Adjustment of the volume per atom of GaP (R-3m) through the biaxial strain in the (0001) plane

The aim is to identify the biaxial strain in the (0001) plane for which the volume per atom of GaP (R-3m) equals 20.7 Å³ to within 0.1 Å³. This is addressed by calculations with VASP at the PBEsol level. Only the settings -1.5, -0.75, 0, +0.75 and +1.5 % could be sampled in the runs.

The search is started at +0.75 %, which yields 20.4 Å³. Because stretching a crystal usually gives it more volume, and the current value is too low, the search was moved to +1.5 %. There, 20.7 Å³ was obtained. This result meets the target within the tolerance. The search was accordingly concluded, two runs having been made in all.